Among 8 crystals of three elements, we look for one with a band gap of 3.26 eV, to within 0.10 eV. Candidates are calculated one after another with PBEsol in the unnamed code.

The following table gives the known mean atomic mass for every candidate.

| candidate | structure | mean atomic mass (u) |
|---|---|---|
| MgO2H2 | P-3m1 | 12 |
| BaHfS3 | Pnma | 82 |
| MgAl2S4 | R-3m | 30 |
| HfPbO3 | cubic perovskite | 87 |
| Mg2RuH6 | Fm-3m | 17 |
| SrSnS3 | cubic perovskite | 61 |
| NH4Br | P-43m | 16 |
| GeCN2 | R-3m | 28 |

The choice of candidate rests on a trend from earlier results for crystals of three elements. Those with a higher mean atomic mass mostly show a smaller band gap. The calculation for MgAl2S4, the first candidate, gives 1.93 eV. Below the target: the next choice is MgO2H2, with a lower mean atomic mass of 12 u, giving 4.37 eV. The linear estimate from the last two results places the target near a mean atomic mass of 20 u. The closest candidate left is Mg2RuH6 (17 u), which yields 2.98 eV. From a straight line through the two latest results, the target lies at a mean atomic mass of roughly 16 u. We take NH4Br, with 16 u, and obtain 4.18 eV. The search ends without a match. From the results so far and the rule that guided the search, the wanted crystal should have a mean atomic mass between 16 u and 17 u. None of the untried candidates falls in that range. The closest result is that of Mg2RuH6, with 2.98 eV.